For CaS (rock salt), the question was at which pressure its density would equal 2.81 g/cm³, within 0.01 g/cm³. It was answered with LDA calculations run in VASP 6.6.1. The settings open to the runs were limited to 0, 1, 2 and 4 GPa.

The search began at 0 GPa, which gave 2.77 g/cm³. At this point the result was too low. It is known that pressure raises the density, so the search moved to 1 GPa. This gave 2.81 g/cm³. That value was close enough to 2.81 g/cm³, and the search stopped there, having taken two runs.